Finding the pressure at which WTeO6 (P4/mmm) reaches a target lattice parameter c

The question: at which pressure does the lattice parameter c of WTeO6 (P4/mmm) reach 7.4848 Å, within 0.0070 Å? We answer it with LDA calculations in VASP. Only 0, 5, 10 and 15 GPa can be used as settings.

We start at 0 GPa. The result is 7.5442 Å. So far the value is too high. Physics helps here: pressure usually shortens the lattice parameters. The next run therefore uses 10 GPa and gives 7.4400 Å. From the last two runs, a linear estimate gives about 5.7 GPa. The closest setting we can use is 5 GPa. This gives 7.4881 Å. The result lies within the tolerance, so the search is over.